Finding the share of O replaced by S that gives ZnO (rock salt) its target band gap

At which share of O replaced by S does the band gap of ZnO (rock salt) hit 1.549 eV, within 0.030 eV? We find out by running r2SCAN calculations in VASP 6.6.1. All structures used here come from an earlier relaxation with PBEsol. We can run the calculations at 0, 25, 50 and 75 % and at no other settings.

First up is 50 %, giving 0.205 eV.

That is too low, and one run does not show which way to move, so the second run goes at 75 %. It gives 0.000 eV.

That moved away from the target, so we switch to the other side and try 25 %. Result: 1.479 eV.

The last step went the right way but not far enough, so we go further, to 0 %. It gives 1.553 eV.

The search ends here, since this is within the tolerance. Total: four runs.